Which of the films that contain silicon has the wanted electron affinity

The target is an electron affinity of 3.49 eV, within 0.02 eV. There are 8 films that contain silicon to choose from. Candidates are calculated one by one, using PW91 in Quantum ESPRESSO 7.5. A separate method was used for the structures. They were relaxed with PBEsol first. Earlier calculations give the band gap of each candidate. The table lists them.

| candidate | crystal structure | film | band gap (eV) |
|---|---|---|---|
| ZrSiN2F2(010) | – | 7 Å, F at the surface | 2.75 |
| Si3N4(0001) | P6_3/m | 4.4 Å | 1.26 |
| SiGe(110) | zinc blende | 9.8 Å, H-capped | 1.10 |
| Zr3Si3H2N6F4(010) | – | 7 Å, H at the surface | 2.50 |
| Zr3Si3Br2N6F4(010) | – | 7 Å, Br at the surface | 2.80 |
| Si3Ge2(110) | C2/m | 7.7 Å, H-capped | 1.49 |
| Si2CN4(100) | Aea2 | 13.8 Å | 3.76 |
| Zr3Si3N6Cl2F4(010) | – | 7 Å, Cl at the surface | 2.78 |

For films that contain silicon, earlier results link two properties. When the band gap is larger, the electron affinity is mostly smaller. The search follows this trend.

First comes Zr3Si3Br2N6F4(010). Its result is 3.02 eV. The result is below the target. A crystal with a smaller band gap is needed. Si3Ge2(110) has a band gap of 1.49 eV, and it gives 3.39 eV. The last two results define a straight line. That line meets the target at a band gap near 1.14 eV. So SiGe(110) is next, at 1.10 eV. It yields 3.49 eV. This crystal meets the target of 3.49 eV. The search is complete.